Search among point defects in crystals that contain aluminium for a crystal with a set defect formation energy

It is to be found which of 13 point defects in crystals that contain aluminium reaches a defect formation energy of 1.69 eV to within 0.40 eV. For this, PBE calculations in VASP 6.6.1 are run on one candidate at a time. Values of maximum shift of a host atom from earlier calculations are given below for each candidate.

```
candidate     crystal structure                                                                    defect  max. shift of a host atom (Å)
Al4Ni                      R-3m                                              Ni vacancy, cell of 34 atoms                          0.101
Al5GaN6                      Cm                         Ga-on-Al antisite (site 3 of 5), cell of 36 atoms                          0.063
Al4C3                      R-3m                                Al vacancy (1-fold site), cell of 27 atoms                          0.302
AlGaAsN                     R3m                                       Al-on-Ga antisite, cell of 28 atoms                          0.045
Li2Al3AgO6                 C2/m                         Li-on-Al antisite (site 1 of 2), cell of 36 atoms                          0.407
Al4SbAsP2                    Cm                                 P vacancy (site 2 of 2), cell of 31 atoms                          0.852
Al2GaInN4                   I-4                                Al vacancy (site 1 of 2), cell of 31 atoms                          0.245
Al3Ga2Sb2As3                 Cm                        Al-on-Ga antisite (next to 4 As), cell of 30 atoms                          0.011
Al2GaN3                      R3                                Al vacancy (site 1 of 2), cell of 47 atoms                          0.245
Al3Ag                    P4/mmm  Al interstitial, −1% biaxial strain in the (001) plane, cell of 33 atoms                          2.151
AlRhRu                     I4mm                                              Rh vacancy, cell of 26 atoms                          0.117
Al3AsP2                      Cm                                 P vacancy (site 4 of 4), cell of 23 atoms                          0.399
Al2CoRh                  P4/mmm                                       Rh-on-Co antisite, cell of 32 atoms                          0.042
```

Earlier results for point defects in crystals that contain aluminium show that those with a larger maximum shift of a host atom mostly have a higher defect formation energy. This trend is used to guide the choice of candidates. A first calculation was made for the Al-on-Ga antisite in Al3Ga2Sb2As3, giving −0.28 eV. To bring the result up, a candidate with a larger maximum shift of a host atom is needed. The next calculation is for the P vacancy in Al3AsP2, with a maximum shift of a host atom of 0.399 Å, and gives 4.08 eV. Since the result was too high, the Rh-on-Co antisite in Al2CoRh was chosen next for its smaller maximum shift of a host atom of 0.042 Å. A value of −0.86 eV was obtained. Since the result was too low, the Al vacancy in Al4C3 was chosen next for its larger maximum shift of a host atom of 0.302 Å. A value of 4.19 eV was obtained. A linear estimate from the last two results places the target near a maximum shift of a host atom of 0.173 Å. The closest remaining candidate is the Rh vacancy in AlRhRu, at 0.117 Å, for which 1.73 eV was obtained. This is the crystal that was looked for, and no further candidates are examined. In total, five runs were required.